This record follows a search through 13 crystals of space group Cm for a volume per atom of 19.119 Å³, within 0.600 Å³. Each candidate is calculated in turn with vdW-DF-cx, using SIESTA.

Before the search, we already know the mean atomic mass of each candidate, as listed below.

```
candidate   mean atomic mass (u)
WMoAs2P2                      82
GaCuIBr3                      83
VGaAs2I2                      87
CaMg3Se4                      54
Si6SnC                        37
In4TeSeS2                     91
Mg2ZnHgTe4                   103
Lu2AlGaO6                     54
Zn2SeS                        60
GaInSbAs                      95
In6Sb3As2P                   103
In6Sb3PN2                     93
TaMo3TeS7                     68
```

Earlier results for crystals of space group Cm show that those with a higher mean atomic mass mostly have a larger volume per atom. This guides the choice of the next candidate.

1. The first candidate is In6Sb3As2P, whose volume per atom comes out at 31.721 Å³.
2. The result lies above the target, so the search moves to a lower mean atomic mass. Zn2SeS, at 60 u, gives 21.013 Å³.
3. Since the result exceeds the target, the next choice is CaMg3Se4, whose mean atomic mass of 54 u is lower. It yields 28.814 Å³.
4. With CaMg3Se4 the value moved the wrong way, despite its mean atomic mass. Other factors matter too, and the search goes on. Since the result exceeds the target, the next choice is Si6SnC, whose mean atomic mass of 37 u is lower. It yields 18.836 Å³.

This crystal meets the target of 19.119 Å³, and the search stops after four runs.